This section identifies which of 13 crystals of three elements has a net spin moment per atom of 1.645 μB, within 0.050 μB. We calculated candidates one by one with r2SCAN in VASP. We took the structures from earlier relaxations with PBEsol. Earlier calculations provide the density of states near the Fermi level for all candidates. The table lists them.

| candidate | DOS within 0.2 eV of the Fermi level (states/eV per atom) |
|---|---|
| FeSe3C (R-3c) | 0.28 |
| Nb2FeRu (P4/mmm) | 0.68 |
| AlCu2Mo (F-43m) | 0.49 |
| Co4PdPt5 (P4/m) | 0.96 |
| Mn2AsN (P-6m2) | 0.61 |
| VSeO (Cmmm) | 0.31 |
| Fe2Ni5Pt (Cmmm) | 0.60 |
| FeSiPb (Ima2) | 0.48 |
| Fe2Ni5Pt (P4/mmm) | 0.60 |
| Fe2CoNi (Pmmm) | 0.80 |
| CaMn2Ge2 (I4/mmm) | 0.49 |
| CoNi2Ru (F-43m) | 0.87 |
| DyNiSb (half-Heusler) | 2.43 |

We guided the choice by a trend seen in earlier results for crystals of three elements. Those with a higher density of states near the Fermi level mostly show a larger net spin moment per atom.

The first calculation, for Fe2Ni5Pt (P4/mmm), gives 1.297 μB.

The value is too low. The next candidate, CoNi2Ru, has a higher density of states near the Fermi level of 0.87 states/eV per atom and gives 1.257 μB.

The result for CoNi2Ru runs against the expected trend. So the density of states near the Fermi level does not fully determine the outcome. To raise the result, we chose Co4PdPt5, whose density of states near the Fermi level is higher (0.96 states/eV per atom). This gives 1.074 μB.

For Co4PdPt5, the value went the wrong way. The density of states near the Fermi level alone does not decide the result. To raise the result, we chose DyNiSb, whose density of states near the Fermi level is higher (2.43 states/eV per atom). This gives 1.660 μB.

This is the crystal that was sought.